**The lattice parameter c of MgAg2GeS4 (Ama2) as a function of share of S replaced by Te: locating a target value**

For MgAg2GeS4 (Ama2), we look for the share of S replaced by Te that gives a lattice parameter c of 12.26 Å, accepting a deviation of 0.08 Å. The runs are done with UPET at the PET-MAD-S 1.6+D3(BJ) level. Keep in mind that calculations are possible at 0, 25, 62.5, 87.5 and 100 % and at no other settings.

We begin with 62.5 %, which yields 11.53 Å.

The result lies below the target. Since one run gives no direction, we probe at 100 % and get 12.30 Å.

The result is within the tolerance, which completes the search. In total we made two runs.